## Identifying, among crystals of space group R-3m, a crystal with a given band gap

To find which of 10 crystals of space group R-3m reaches a band gap of 0.5 eV to within 0.1 eV, candidates were calculated in turn using HSE03 as implemented in VASP. Before the calculations, the structures were relaxed with PBE+D3(BJ). The candidates are listed below together with their known mean atomic masses.

| candidate | mean atomic mass (u) |
|---|---|
| CdCl2 | 61.10 |
| Bi2Se3 | 130.97 |
| Sb2TeSe2 | 105.81 |
| Bi2Te3 | 160.15 |
| CdI2 | 122.07 |
| CdBr2 | 90.74 |
| HfIN | 106.47 |
| Sb2Te3 | 125.26 |
| Sb10Te3 | 123.11 |
| Y2Se3 | 82.95 |

In earlier results for crystals of space group R-3m, the band gap mostly falls as the mean atomic mass rises, and this relation guided which candidate came next.

A calculation for CdBr2, the first candidate, yields 3.7 eV.

The result lies above the target, and the search moves to a higher mean atomic mass. For Bi2Te3 (160.15 u) the calculation yields 0.5 eV.

Its result meets the target of 0.5 eV within the tolerance, which identifies it as the crystal sought.